Using r2SCAN in GPAW 26.7.0, we calculate the effective electron mass of candidates from a set of 16 crystals of space group I-42m that contain oxygen, one at a time, until one lies within 0.100 mₑ of 0.635 mₑ. For each candidate, the minimum direct gap is known from previous calculations:

```
candidate	minimum direct gap (eV)
BaHfAl2O6	3.9
SrHfAl2O6	3.7
Ti2InAgO6	2.0
Al2SnPbO6	1.8
ZrAl2PbO6	3.1
SrTiAl2O6	2.0
SrCaZr2O6	4.3
Zn2AgBO4	1.8
Zn3CdO4	0.7
LaYAl2O6	4.2
BaAl2SnO6	1.4
Hf3TiO8	4.0
MgZn3O4	1.8
CaZn3O4	1.9
K3TaO8	4.0
Zr2HfTiO8	4.0
```

The choice is guided by what earlier results show for crystals of space group I-42m that contain oxygen: where the minimum direct gap is larger, the effective electron mass is mostly larger as well.

We start with Zn3CdO4, which gives 0.132 mₑ.

That is too low, so we move to a crystal with a larger minimum direct gap: BaAl2SnO6, at 1.4 eV. It gives 0.322 mₑ.

Too low. We pick Al2SnPbO6, whose minimum direct gap is larger at 1.8 eV, and obtain 0.690 mₑ.

This crystal meets the target of 0.635 mₑ within the tolerance, so we stop after three runs.